Calculations with PBE, performed in Quantum ESPRESSO 7.5, are used to determine the biaxial strain in the (001) plane at which the band gap of LiNbO3 (C2/m) equals 3.599 eV to within 0.006 eV. Within this study, a crystal can be evaluated at -1, 0, +1 and +2 % only.

A first calculation is made at +2 % and returns 3.549 eV. The first run lay at the limit of the available settings, and its value is too low. Of the settings left, +1 % is taken next. The result is 3.595 eV. This agrees with the target of 3.599 eV within the tolerance, and the search ends after two runs.